Which of these 12 crystals that contain potassium has a formation energy of -3.043 eV/atom, give or take 0.100 eV/atom? We work through them one by one with r2SCAN runs in VASP 6.6.1. The table below gives the mean nearest-neighbour distance of each candidate, taken from earlier calculations.

| candidate | mean nearest-neighbour distance (Å) |
|---|---|
| CsKPbH6O6 (R3) | 1.311 |
| KBaTa2O6 (Fm-3m) | 2.191 |
| K3AuSi3Ge (Pmn2_1) | 2.761 |
| KLuZr2O6 (Pmm2) | 2.097 |
| KNaBeF4 (P6_3) | 1.798 |
| KBi2 (cubic Laves) | 3.568 |
| K3TaNb2O9 (P4/mmm) | 2.163 |
| CsRbK2Nb4O12 (I4/mmm) | 2.184 |
| KSnBi (P6_3mc) | 3.210 |
| KScZr2O6 (Pmm2) | 2.099 |
| KHf2BiO6 (Amm2) | 2.129 |
| KBr (CsCl type) | 3.442 |

Earlier work on crystals that contain potassium suggests a rule of thumb: where the mean nearest-neighbour distance is larger, the formation energy is mostly higher too. We follow it here.

The first run is KScZr2O6, giving -3.343 eV/atom. Too low, so we chose KBaTa2O6, with a larger mean nearest-neighbour distance of 2.191 Å. It gives -3.100 eV/atom. So this crystal is the one the search was after. Done after two runs.